We ask which of 12 crystals that contain nitrogen has a minimum direct gap of 5.26 eV, within 0.20 eV, and calculate the minimum direct gap one candidate at a time with PBEsol in GPAW 26.7.0. A relaxation with rev-vdW-DF2 precedes these calculations and fixes the structures. We start from the mean atomic mass, which the table gives for each candidate.

```
candidate,structure,mean atomic mass (u)
AlB3N4,Pm,14
Al2PN,P-6m2,25
BN,NiAs type,12
B6PN5,R32,14
BN,P-6m2,12
BN,rock salt,12
Ge2NF,Aem2,45
AlBN2,P3m1,16
B8PN7,Fmm2,13
BN,R3m,12
In3B5N8,Pmm2,32
B6PN5,P-62m,14
```

The choice follows a trend in earlier results for crystals that contain nitrogen: a higher mean atomic mass usually comes with a smaller minimum direct gap. The search starts with Ge2NF and yields 0.66 eV. The result falls short of the target. We therefore pick AlBN2, whose mean atomic mass is lower at 16 u, and obtain 2.76 eV. The value falls short, so we move to BN (NiAs type), with a lower mean atomic mass of 12 u. It returns 5.13 eV. This crystal is the one the search looks for, so it ends here.